## Searching crystals that contain carbon for a crystal with a chosen density of states near the Fermi level

Calculations with PBE+D3(BJ) in Quantum ESPRESSO 7.5, one candidate at a time, are used to find which of 8 crystals that contain carbon has a density of states near the Fermi level of 0.92 states/eV per atom, allowing 0.03 states/eV per atom. All values refer to crystal structures that were relaxed beforehand with PBE.

The following table gives the known mean atomic mass for every candidate.

```
candidate         mean atomic mass (u)
Si4SnPbC4 (Imm2)                 48.63
K5AuCO (R3m)                     52.56
K5AuSeC (R3m)                    60.43
SnGeSiC (Cm)                     57.86
K5AuCS (R3m)                     54.57
Si3C (R3m)                       24.07
Ba3C (P6_3/mcm)                 106.00
Si4GeSnC4 (Imm2)                 35.17
```

Past results for crystals that contain carbon suggest that a higher mean atomic mass mostly comes with a higher density of states near the Fermi level. The search leans on that tendency when picking candidates. The first candidate is Si4SnPbC4, and its density of states near the Fermi level comes out at 0.17 states/eV per atom. The result falls short, which calls for a crystal with a higher mean atomic mass. The choice falls on Ba3C, at 106.00 u, and the calculation gives 0.93 states/eV per atom. The result sits close enough to the target to settle the matter, and the search ends with this crystal after two runs.